Which of 10 crystals that contain indium has a maximum lasting d-shell moment of 2.183 μB, within 0.200 μB? To answer this, candidates are calculated one after another with PBEsol+DMFT in w2dynamics. All structures used here had first been relaxed with PBEsol. DMFT describes the paramagnet at 600 K. Earlier calculations give the following values of maximum instantaneous d-shell moment for the candidates.

```
candidate            max. instantaneous moment of a d shell (μB)
In2Rh (I4/mcm)                                               1.1
In2Fe4Co (R-3m)                                              2.5
MnGaInTe4 (I-4)                                              4.8
Mn5In6Co (Immm)                                              3.3
InNi3 (P6_3/mmc)                                             1.0
Sc2InCo (P4/mmm)                                             1.5
TiIn3C3 (P6_3/mmc)                                           1.5
MnInNiRh (Pmmm)                                              3.9
In4Ni (I4_1/a)                                               1.0
InCo4Sn2Sb (I4/mmm)                                          1.3
```

The choice was guided by earlier results for crystals that contain indium, among which those with a larger maximum instantaneous d-shell moment mostly also have a larger maximum lasting d-shell moment. The first candidate is In4Ni, and its maximum lasting d-shell moment comes out as 0.046 μB. The result is below the target, so we choose a crystal with a larger maximum instantaneous d-shell moment, namely In2Fe4Co (2.5 μB). It gives 2.161 μB. This is within the tolerance, and the search ended after two runs with this crystal.